## A wanted longitudinal speed of sound among crystals that contain gallium

One candidate at a time, MACE-MPA-0 calculations in MACE 0.3.16 give the longitudinal speed of sound of 15 crystals that contain gallium until one reaches 7.24 km/s, within 0.20 km/s. Candidates and their mean nearest-neighbour distance, from earlier calculations:

| candidate | mean nearest-neighbour distance (Å) |
|---|---|
| Mg2GaIn2Hg (Pm) | 2.967 |
| Ga3AlN4 (P3m1) | 1.940 |
| Ga2InCuO4 (P-6m2) | 1.997 |
| Al4Ga2As5P (Cm) | 2.450 |
| Na2Ga2SiGe3O12 (P1) | 1.811 |
| V2Ga2CoRe3 (R3m) | 2.549 |
| LaYGa2O6 (P4/mmm) | 2.096 |
| Sc3GaN (Pm-3m) | 2.372 |
| La4AlGa3O12 (R-3) | 2.058 |
| GaFeBi2O6 (R3) | 2.045 |
| GaIn3Sb4 (Pmm2) | 2.776 |
| AlGa2As2P (Pm) | 2.422 |
| Sc4Ga2Ge3O15 (Cc) | 1.871 |
| GaAs (rock salt) | 2.666 |
| VGaO4 (Cmmm) | 1.910 |

In earlier results on crystals that contain gallium, mean nearest-neighbour distances and longitudinal speeds of sound mostly move in opposite directions: a larger mean nearest-neighbour distance, a lower longitudinal speed of sound. That guides the choice.

First up: Mg2GaIn2Hg. Result: 2.64 km/s. Below target, so Sc4Ga2Ge3O15 is chosen for its smaller mean nearest-neighbour distance of 1.871 Å. It yields 7.07 km/s. That matches 7.24 km/s within the tolerance, so this is the crystal.